## A search of crystals that contain niobium for a given transverse speed of sound

The question in this section is which of 13 crystals that contain niobium has a transverse speed of sound of 2.71 km/s, to within 0.07 km/s. The transverse speed of sound was calculated one candidate at a time with LDA in GPAW 26.7.0.

The table below lists the mean nearest-neighbour distance of each candidate, taken from earlier calculations.

```
candidate  structure  mean nearest-neighbour distance (Å)
Nb2WMo          P2/m                               2.7424
NbRhIr2       P4/mmm                               2.7160
NbMo3         P4/mmm                               2.7169
NbP           I4_1md                               2.5028
NbW2          I4/mmm                               2.7231
TaNbRuW        F-43m                               2.7184
NbW3          P4/mmm                               2.7317
KNbO2       P6_3/mmc                               2.2278
NbAs          I4_1md                               2.5856
TaNbAs2         Imm2                               2.5819
NbAlCu2      Heusler                               2.5918
TiTaNb2      Heusler                               2.7913
TaNbC2         P-3m1                               2.2420
```

Earlier results for crystals that contain niobium show that those with a larger mean nearest-neighbour distance mostly have a lower transverse speed of sound, and this was used to guide the choice of candidates.

For the first candidate, NbW2, the transverse speed of sound is 2.80 km/s. The value is above the target, so the next candidate has a larger mean nearest-neighbour distance. This is NbW3 (2.7317 Å), which gives 2.80 km/s. As this is too high, a crystal with a larger mean nearest-neighbour distance was needed, and Nb2WMo, at 2.7424 Å, gives 2.71 km/s. The result is within the tolerance of the target, which means this is the crystal being looked for. The search took three runs.